**Worked example: which share of Ta replaced by Nb yields the wanted density of states near the Fermi level for TaCr2 (P6_3/mmc)**

Exercise: find the share of Ta replaced by Nb for which the density of states near the Fermi level of TaCr2 (P6_3/mmc) equals 0.99 states/eV per atom to within 0.01 states/eV per atom. We use optB88-vdW, as implemented in VASP 6.6.1. Before these calculations, all structures had been relaxed with PBEsol. Only the settings 0, 25, 50, 75 and 100 % are available for the calculations.

Start with a run at 100 %. This gives 1.11 states/eV per atom. The first setting lies at the end of the range. Its value is too high. So the search continues on the one side that is left, with 50 %. This gives 1.05 states/eV per atom.

The last step went the right way, but not far enough. We continue to 0 %. This gives 0.99 states/eV per atom. The value matches the target within the tolerance. The search is complete after three runs.